Calculations with GFN1-xTB in tblite are used to find the biaxial strain in the (001) plane for which Al4As3P (Cm) attains a volume per atom of 21.015 Å³, to within 0.030 Å³. The settings considered here are restricted to -2.25, -1.5, -0.75 and 0 %.

A first calculation at 0 % gives 21.529 Å³. It is known that stretching a crystal usually gives it more volume. With the current value too high, the calculation was therefore repeated at −1.5 %, which yielded 21.186 Å³. From a straight line through the two most recent results, the target is expected at about −2.25 %. The run is made at −2.25 %, the nearest available setting, and gives 21.005 Å³. This lies within the tolerance, and the search was concluded after three runs.